**Setting the volume per atom of Cd2SeS (P3m1) with the share of S replaced by Te: a worked example**

Here is our question. At which share of S replaced by Te does the volume per atom of Cd2SeS (P3m1) reach 29.4 Å³, within 0.2 Å³? We answer it with r2SCAN calculations in VASP. Keep in mind that only a few settings are available. They are 0, 25, 50, 75 and 100 %.

We begin at 75 %. The first run gives 30.7 Å³.
The target is lower than this. With only one run, the direction is unknown. So we also calculate at 50 %, which yields 29.5 Å³.
The result is close enough to the target of 29.4 Å³. We can stop the search now.